Our goal: tune the pressure until the lattice parameter c of TiPt3Si4 (Pm) comes to 6.1574 Å, to within 0.0030 Å. Each run is a PBE calculation done in CP2K. Keep in mind that runs are possible only at 0, 1.5, 3, 4.5 and 6 GPa, and at no other setting.

We begin at 0 GPa, which gives 6.2090 Å. The result is too high. It helps to recall that pressure usually shortens the lattice parameters. Following that, we try 1.5 GPa, which gives 6.1898 Å.

A straight line through the two most recent points crosses the target at about 4.0 GPa. Running at the nearest setting, 4.5 GPa, gives 6.1554 Å. That falls within the tolerance, so we are done.